The aim is the biaxial strain in the (001) plane at which the density of In4TeSeS2 (Pm) comes to 5.84 g/cm³, within 0.01 g/cm³. The runs use PBEsol in VASP 6.6.1. No setting other than -2.25, -1.5, -0.75 and 0 % can be run.

A first calculation at -1.5 % returns 5.97 g/cm³.
The value so far is too high. Since stretching a crystal usually lowers its density, the next run uses 0 %, which gives 5.84 g/cm³.
This matches the target within the tolerance. The search ends here, after two runs.